We search 9 crystals of the Cu3Au type for a density of states near the Fermi level of 0.37 states/eV per atom, allowing 0.04 states/eV per atom. The density of states near the Fermi level of each candidate is computed separately with PBEsol in ABINIT 10.8.3. Structures used here come from earlier relaxations with PBE. The mean atomic masses of the candidates, known in advance, are:

| candidate | mean atomic mass (u) |
|---|---|
| TaRh3 | 122.42 |
| TaIr3 | 189.40 |
| Ir3Si | 151.19 |
| TaCo3 | 89.44 |
| TaAl3 | 65.47 |
| TaRu3 | 121.04 |
| Nb3Si | 76.70 |
| Ti3Nb | 59.13 |
| Ti3Ag | 62.87 |

In earlier results for crystals of the Cu3Au type, the mean atomic mass and the density of states near the Fermi level mostly moved in opposite directions, with a higher mean atomic mass matching a lower density of states near the Fermi level. This informs which candidate comes next.

1. The first candidate is Ir3Si, and its density of states near the Fermi level comes out as 0.95 states/eV per atom.
2. To bring the value down, the next candidate has a higher mean atomic mass. This is TaIr3 at 189.40 u, giving 0.37 states/eV per atom.

This crystal falls within the tolerance and is therefore the match. The search took two runs.